Adjustment of the strain normal to the plane of CdCu2GeSe4 (I-42m) by variation of the biaxial strain in the (110) plane

This page records a search for the biaxial strain in the (110) plane that gives CdCu2GeSe4 (I-42m) a strain normal to the plane of -1.24 %, within 0.10 %. All runs were made with r2SCAN in GPAW. Only the settings -1.5, -0.75, +0.75 and +1.5 % can be used for the runs.

At -0.75 %, a value of 0.63 % is found in the first run. It is known that a crystal that is stretched in a plane usually gets thinner across it. With the current value too high, the search was therefore moved to +1.5 %, which gave -1.21 %. With this, the target of -1.24 % is met within the tolerance, and the search is ended.